### Finding the biaxial strain in the (0001) plane at which Si7PbC8 (R3m) reaches a wanted in-plane stress

Using UPET with PET-OMat-S, we search for the biaxial strain in the (0001) plane at which the in-plane stress of Si7PbC8 (R3m) equals −5.2 GPa, allowing 0.5 GPa. Runs can be performed at -1, -0.5, +0.5 and +1 %, but not at any intermediate setting.

Our first run is at +0.5 % and gives 2.2 GPa. So far the value is too high. We know that more stretching needs more tensile stress, so the search continues with −0.5 % and obtains −2.4 GPa.

A straight line through the last two runs reaches the target at about −1.11 %. The nearest available setting, −1 %, gives −4.9 GPa. The result falls within the tolerance, and no further runs are needed.